# Finding a crystal with a set minimum direct gap among crystals that contain magnesium

The task is to find which of 12 crystals that contain magnesium has a minimum direct gap of 2.292 eV, within 0.080 eV. The minimum direct gap is calculated for one candidate at a time, with PBE0@PBE in GPAW. The crystal structures had been relaxed with PBE before these calculations. The mean atomic mass is known for all candidates. The table lists it.

```
candidate   structure  mean atomic mass (u)
MgCd2O3         P-3m1                  49.5
MgZn5S6            Cm                  45.3
Mg3Zn5Se7S         Pm                  61.5
MgCdS2           P3m1                  50.2
CaMgF4         Pmn2_1                  23.4
MgCdTe2          P3m1                  98.0
MgZnIn4O8       F-43m                  48.4
Mg3HgSeS3        P3m1                  56.1
MgCdSe2          P3m1                  73.7
Mg2BeSeS2        P3m1                  33.5
MgZnO2         Pmc2_1                  30.4
MgCdO2           P3m1                  42.2
```

The choice of candidates is guided by earlier results. For crystals that contain magnesium, those with a higher mean atomic mass mostly have a smaller minimum direct gap.

The first candidate is MgZnO2. Its minimum direct gap comes out as 4.474 eV.

The value is above the target. The next candidate should have a higher mean atomic mass. Mg3HgSeS3 has 56.1 u, and it gives 2.334 eV.

This value is close enough to the target. No further crystal is checked.